Mean nearest-neighbour distance of Li2O (antifluorite) as a function of shear strain between [001] and [110]

The question addressed is at which shear strain between [001] and [110] the mean nearest-neighbour distance of Li2O (antifluorite) comes to 1.9284 Å, within 0.0030 Å. It is answered with PBEsol calculations in Quantum ESPRESSO 7.5. Runs are restricted to 0, +2.25, +4.5 and +6.75 %.

The search is started at 0 %, where 1.9838 Å is obtained.

+2.25 % was chosen next and gave 1.9639 Å. It was selected because the first run, made at an extreme setting, gave a value that was too high, which leaves only the settings on one side.

A straight-line estimate through the last two points gives about +6.3 %. The nearest available setting is +6.75 %, and it yields 1.9264 Å.

This is within the tolerance, and the search ends after three runs.